We have 12 crystals that contain phosphorus and want one with an effective hole mass of 0.116 mₑ, allowing 0.008 mₑ. Calculations with LDA in GPAW are made for one candidate at a time. We did not relax the structures with the same method: that step had already been done with r2SCAN.

We start from values of band gap that were already calculated for every candidate:

```
candidate     structure  band gap (eV)
Al6AsP5            C222           1.34
AlIn3As2P2         Cmm2           0.45
AlGaInP3             Cm           1.42
Al5InP6              Cm           1.35
Al2Ga4As3P3          Pm           1.09
Al5GaSbAs3P2         Cm           0.88
AlGa2P3              Cm           1.53
Al2Ga2SbAs2P       Aem2           0.60
Al2Ga2SbAs2P       Ama2           0.62
Ga4As3P              Cm           0.60
Ga5As3P2           Imm2           0.81
YAlP2              P3m1           1.23
```

Earlier results for crystals that contain phosphorus show that those with a larger band gap mostly have a larger effective hole mass. We use this to guide the choice.

First we calculate Al2Ga4As3P3 and find 0.171 mₑ.

The value lies above the target. Moving to a smaller band gap, we calculate Al5GaSbAs3P2, whose band gap is 0.88 eV, and get 0.260 mₑ.

The value for Al5GaSbAs3P2 lies further from the target, which the rule of thumb did not predict. So the band gap is not all that matters, and we go on. Since we are above the target, we choose a crystal with a smaller band gap. Al2Ga2SbAs2P (Ama2), at 0.62 eV, gives 0.148 mₑ.

Since we are above the target, we choose a crystal with a smaller band gap. Ga4As3P, at 0.60 eV, gives 0.109 mₑ.

That is close enough to the target of 0.116 mₑ, so this crystal is our answer.